The task is to find the strain along [0001] under uniaxial stress that brings the mean nearest-neighbour distance of Al4C3 (R-3m) to 1.975 Å, within 0.002 Å, with PBE calculations in ABINIT 10.8.3. Calculations are available only at -2, -1, 0, +1 and +2 %.

A first calculation at +2 % gives 1.991 Å. The result is too high, and because stretching a crystal usually moves its atoms apart, the search moves to +1 %, where the value is 1.984 Å. Drawn through the last two runs, a straight line meets the target at about -0.3 %. The next run is at 0 %, the nearest setting, and gives 1.976 Å. This lies within the tolerance, and the search ends after three runs.

Each run described above appears in the table below, in the order carried out.

```
strain (%)  mean nearest-neighbour distance (Å)
2                                         1.991
1                                         1.984
0                                         1.976
```